We seek the thickness of a film with (11-20) faces that brings the electron affinity of AlBN2 (P3m1) to 2.76 eV. The tolerance is 0.03 eV. Calculations use PBE in CP2K. Structural relaxation was done separately, with PBEsol. Calculations are available only at 4.3, 5.7, 7.1 and 8.6 Å.

The search begins at 4.3 Å, with a result of 3.08 eV.

The search began at an end of the available settings. That result exceeds the target. The next candidate is 7.1 Å, on the only side left. It yields 2.51 eV.

Runs at 4.3 Å and 7.1 Å bracket the target. We try 5.7 Å, between them, and obtain 2.76 eV.

The tolerance is met, and the search ends here.